Mg2SiGeN4 (Pc) and the strain along [100] under uniaxial stress needed for a target band gap

We look for the strain along [100] under uniaxial stress that brings the band gap of Mg2SiGeN4 (Pc) to 4.95 eV, within 0.01 eV, using HSE06@PBE calculations in GPAW. The atomic positions and cell shapes are relaxed beforehand with LDA. We can compute the crystal only at -2, -1, 0, +1 and +2 %.

A first calculation at 0 % yields 4.98 eV.

That is too high, and one run does not show which way to go, so we try +1 %. It gives 4.95 eV.

That is within the tolerance, so the search stops here.